Looking for the pressure that puts the density of Zn3CdTe2Se2 (Pm) at 5.63 g/cm³ to within 0.01 g/cm³, using MACE-MPA-0+D3(BJ) calculations in MACE 0.3.16. The available settings are limited to 0, 0.5, 1 and 1.5 GPa, and the answer must be sought among these.

Run 1 at 0 GPa gives 5.57 g/cm³.

With the value too low and knowing that pressure raises the density, we step over to 1 GPa. That run gives 5.68 g/cm³.

From a straight line through the two latest results, the target should be near 0.55 GPa. At 0.5 GPa, the closest option, the result is 5.63 g/cm³.

This falls within the tolerance of the target, and the search ends after three runs.